# Determination of the biaxial strain in the (001) plane at which GaIn3P4 (P-4m2) attains a prescribed density

The aim is to find the biaxial strain in the (001) plane that brings the density of GaIn3P4 (P-4m2) to 4.50 g/cm³, within 0.01 g/cm³. This is done by a sequence of calculations with MACE-MPA-0+D3(BJ) in MACE 0.3.16. The settings open to calculation are restricted to -1.6, -0.8, 0, +0.8 and +1.6 %.

The first run, at -1.6 %, gives 4.62 g/cm³. Because the current result is too high and stretching a crystal usually lowers its density, the search proceeds to -0.8 %. The value found there is 4.59 g/cm³. A straight line through the last two runs reaches the target at about +1.60 %. The nearest available setting is +1.6 %, which gives 4.50 g/cm³. The tolerance is thereby met, and no further runs are needed.